### Picking a crystal from crystals that contain tungsten by its maximum zone-centre phonon frequency without LO shift

We search 12 crystals that contain tungsten for a maximum zone-centre phonon frequency without LO shift of 786 cm⁻¹, within 20 cm⁻¹, running PET-OMat-S in UPET 0.3.1 for one candidate at a time. Earlier calculations give the following values of mean nearest-neighbour distance for the candidates:

\begin{tabular}{lrr}
\hline
candidate & structure & mean nearest-neighbour distance (Å) \\
\hline
Cu3W4 & Fmm2 & 2.61 \\
RuWO4 & P-42\_1m & 1.98 \\
ZrW2N3 & P-3m1 & 2.18 \\
CrWMoC2 & R3m & 2.06 \\
WB2 & P6/mmm & 1.98 \\
Ta2W3CN4 & P-6m2 & 2.19 \\
Ti2Al12WMo & P4/mmm & 2.70 \\
Co3Ir3W2 & Amm2 & 2.59 \\
VW2N3 & P-6m2 & 2.15 \\
YbHfWO6 & P4mm & 2.04 \\
Nb3Co6NiW3 & Cm & 2.50 \\
WSnO5 & Amm2 & 1.92 \\
\hline
\end{tabular}

Earlier results for crystals that contain tungsten show that those with a larger mean nearest-neighbour distance mostly have a lower maximum zone-centre phonon frequency without LO shift. We use this to guide the choice.

First up is Nb3Co6NiW3, which gives 355 cm⁻¹.

The result is below the target, which points to a crystal with a smaller mean nearest-neighbour distance. For RuWO4, with a mean nearest-neighbour distance of 1.98 Å, the value obtained is 773 cm⁻¹.

This crystal meets the target, and the search ends after two runs.